## Finding a crystal with a wanted change in volume per atom among point defects in crystals that contain arsenic

The task is to find which of 11 point defects in crystals that contain arsenic comes to a change in volume per atom of 1.210 %, allowing 0.080 %. The candidates are calculated with PBEsol in VASP 6.6.1, one at a time.

The distance to the site's neighbours of each candidate is already known from earlier calculations and is listed in the table below.

```
candidate	crystal structure	defect	mean distance to neighbours (Å)
Al3In2Sb2As3	R3m	Si-doped, cell of 30 atoms	2.514
Ta2Nb4AsP5	Imm2	12.5% Zr	2.572
AlGa2AsP2	P3m1	Se-doped, cell of 24 atoms	2.527
Al3In5AsP7	Cm	10% Pb	2.696
Al2Ga3As5	R3m	Sn-doped, cell of 30 atoms	2.575
AlGaBiAs	I2_12_12_1	12.5% Si, +2% biaxial strain in the (001) plane	2.579
Al3Ga2SbAs4	R3m	Sn-doped, cell of 30 atoms	2.723
Hf2SiAs3	P-4m2	25% Zr	2.790
RuAs2	Pnnm	Si-doped, cell of 24 atoms	2.442
Al2In3As4P	R3m	Zn-doped, cell of 30 atoms	2.475
Al2Ga3SbAs4	R3m	Ge-doped, cell of 30 atoms	2.521
```

Earlier results for point defects in crystals that contain arsenic show that those with a larger distance to the site's neighbours mostly also have a larger change in volume per atom. This was used to guide the choice of candidates.

AlGaBiAs with 12.5% Si is calculated first, with a result of -0.234 %.

Since the result is below the target, a crystal with a larger distance to the site's neighbours is chosen next. This is Sn-doped Al3Ga2SbAs4, whose distance to the site's neighbours is 2.723 Å, and it gives 1.708 %.

The last two results give a straight line. The target lies at a distance to the site's neighbours of about 2.686 Å. Of the candidates left, Al3In5AsP7 with 10% Pb is closest (2.696 Å). It gives 1.177 %.

Since this lies within the tolerance, this crystal is the one being searched for.